## Finding the shear strain between [001] and [100] that gives Fe4Co2SiGe (P-4m2) a chosen mean nearest-neighbour distance

Here we want to know what shear strain between [001] and [100] brings the mean nearest-neighbour distance of Fe4Co2SiGe (P-4m2) to 2.349 Å, within a tolerance of 0.004 Å. Each step is a calculation with r2SCAN using VASP 6.6.1. Keep in mind that runs can only be done at the following settings: 0, +2.25, +4.5 and +6.75 %.

As a first run, we take 0 %. This gives 2.428 Å. At this point the search has one direction open: the first run used an end setting and its value was too high. So +2.25 % is next, and it gives 2.402 Å.

Next, we draw a straight line through the last two points. It meets the target near +6.8 %, so we run at +6.75 %, the closest setting, and get 2.351 Å. This result is close enough to the target of 2.349 Å, and the search stops here after three runs.